For Al5InSb6 (P31m) I look for the biaxial strain in the (0001) plane that brings the density to 4.468 g/cm³, give or take 0.010 g/cm³, using LDA in VASP 6.6.1. Runs are possible at -2, -1, 0, +1 and +2 % only, so I have to work with those points.

Run 1, at +1 %, gives 4.531 g/cm³. The last result is too high, and stretching a crystal usually lowers its density. I therefore chose +2 % as the next setting. Result: 4.463 g/cm³. This is close enough to 4.468 g/cm³, and the search ends.